# Finding the biaxial strain in its plane that gives WMoSe4 (single layer) a target minimum direct gap

Here we search for the biaxial strain in its plane that brings the minimum direct gap of WMoSe4 (single layer) to 1.35 eV within 0.02 eV, using LDA in GPAW. Keep in mind that runs are possible only at 0, +1.5, +3 and +4.5 %.

The starting run at 0 % comes out at 1.57 eV. The first run used a setting at one end of the range, and its value came out too high. That leaves only settings on one side, so the next run uses +1.5 %, which gives 1.47 eV.

From the last two runs, a straight line suggests +3.3 %. We take the nearest available setting, +3 %, and obtain 1.34 eV. With this, we are within the tolerance of the target, and no further runs are needed.